### Finding the strain along [001] under uniaxial stress that gives In3Ru (P4_2/mnm) a set density

We want the strain along [001] under uniaxial stress at which the density of In3Ru (P4_2/mnm) reaches 8.091 g/cm³, within 0.010 g/cm³. r2SCAN calculations in VASP answer this. The runs exist for -3, -1.5, 0, +1.5 and +3 %, and for no other settings.

At 0 % the calculation gives 8.195 g/cm³. Physics points the way here: stretching a crystal usually lowers its density. With the value too high, we pick +3 %. The result is 8.094 g/cm³. This lies within the tolerance of the target, so the search ends.